**Finding the biaxial strain in the (001) plane that gives ZrHf3O8 (Amm2) a desired mean nearest-neighbour distance**

Here the question is at which biaxial strain in the (001) plane the mean nearest-neighbour distance of ZrHf3O8 (Amm2) comes to 2.057 Å (within 0.001 Å). Calculations with MACE-MPA-0+D3(BJ) in MACE 0.3.16 provide the answer. Runs are available at -0.8, 0, +0.8 and +1.6 % and at no other settings.

At 0 %, the starting point, the result is 2.064 Å. The value so far is too high. Since stretching a crystal usually moves its atoms apart, the next run moved to -0.8 %, which gave 2.057 Å. This meets the target of 2.057 Å within the tolerance, which concludes the search.